At which pressure does the lattice parameter c of Ta2NbW2C5 (R-3m) reach 38.18 Å, within 0.02 Å? Calculations with PBE in SIESTA answer this. The available runs use 0, 2.5, 5, 7.5 and 10 GPa, and nothing lies in between.

The first run, at 0 GPa, gives 38.53 Å.
At this point the value is too high. The next run uses 5 GPa, because pressure usually shortens the lattice parameters, and it gives 38.34 Å.
The last two runs, joined by a straight line, point to about 9.2 GPa. At 10 GPa, the nearest available setting, we find 38.17 Å.
The result falls within the tolerance, which completes the search.